The task is to find which of 9 crystals that contain magnesium has a volume per atom of 13.2 Å³, within 0.6 Å³. The volume per atom is computed with r2SCAN in the unnamed code, one candidate at a time. The candidates and their known mean atomic mass are listed below.

```
candidate,structure,mean atomic mass (u)
SrMgOsO4,I4mm,52.3
Mg2Ni3N,R-3m,39.8
Mg2Zn2SiSnO8,Imm2,32.4
MgGeBi2,I-42d,128.7
MgNb2Pb3O9,P-3m1,65.0
MgHg5S6,Cm,101.6
Mg2Zn2CdSe5,Imm2,68.7
Mg2Zn2TeS3,P3m1,50.4
Mg2C3,Pnnm,16.9
```

For crystals that contain magnesium, previous results indicate that the volume per atom mostly rises with the mean atomic mass: a higher mean atomic mass tends to mean a larger volume per atom. The choice of candidate follows this trend.

First up is Mg2C3, with a calculated volume per atom of 12.5 Å³.

To bring the value up toward the target, we try a higher mean atomic mass. Mg2Zn2SiSnO8, at 32.4 u, gives 10.5 Å³.

Mg2Zn2SiSnO8 went the wrong way, contrary to the rule of thumb. Clearly the mean atomic mass does not decide everything here, and we carry on. Since the value is too low, the next choice is Mg2Ni3N, whose mean atomic mass of 39.8 u is higher. It yields 11.5 Å³.

The last two results, joined by a straight line, indicate a mean atomic mass of about 52.4 u. The next candidate is therefore SrMgOsO4, whose mean atomic mass of 52.3 u is closest, and the calculation gives 12.7 Å³.

This is close enough to the target, and the search among the candidates ends here after four runs.